# Finding the pressure that gives Nb (bcc) a target Fermi velocity

Here I determine, with PBE calculations in PySCF, the pressure at which Nb (bcc) has a Fermi velocity of 5.843 ×10⁵ m/s within 0.008 ×10⁵ m/s. The calculations start from structures previously relaxed with PBEsol. My calculations cover 0, 1.5, 3 and 6 GPa and nothing else.

I start at 0 GPa, which gives 5.768 ×10⁵ m/s. The first run uses the setting at one end of the range and gives a value that is too low. Only settings on one side remain, so 3 GPa comes next. It gives 5.845 ×10⁵ m/s.

This falls within the tolerance, so I ended the search. Exactly 5.843 ×10⁵ m/s would correspond to about 2.92 GPa, interpolated between the runs.